Searching point defects in crystals that contain nitrogen for a target maximum gap near the Fermi level

We seek, among 8 point defects in crystals that contain nitrogen, a crystal whose maximum gap near the Fermi level equals 1.00 eV to within 0.10 eV, calculating the maximum gap near the Fermi level of each candidate in turn with SIESTA 5.4.2 using WC. As a starting point, the change in volume per atom of every candidate is available from earlier calculations, and these values are given in the following table.

| candidate | crystal structure | defect | change in volume (%) |
|---|---|---|---|
| Sr2NCl | R-3m | O-doped, +1% biaxial strain in the (0001) plane, cell of 28 atoms | −1.00 |
| ScAl2InN4 | R-3m | 12.5% Si | −0.68 |
| GaN | zinc blende | Sb-doped, cell of 32 atoms | 3.85 |
| H4NF | P6_3mc | C-doped, cell of 36 atoms | 6.40 |
| NaCNO | R3m | P-doped, cell of 32 atoms | 6.01 |
| La3Si2N3O4 | Immm | 12.5% F | 1.49 |
| Si3N4 | P6_3/m | 12.5% C | 2.84 |
| Al2Ga2InN5 | R3m | 6.67% O | 1.15 |

The choice of candidates was guided by earlier results for point defects in crystals that contain nitrogen, in which a larger change in volume per atom is mostly accompanied by a larger maximum gap near the Fermi level.

P-doped NaCNO is taken as the first candidate and yields 3.42 eV. As the result exceeds the target, the search turns to a crystal with a smaller change in volume per atom, namely La3Si2N3O4 with 12.5% F (1.49 %), and obtains 0.93 eV. The crystal thus satisfies the requirement, and the search concluded after two runs.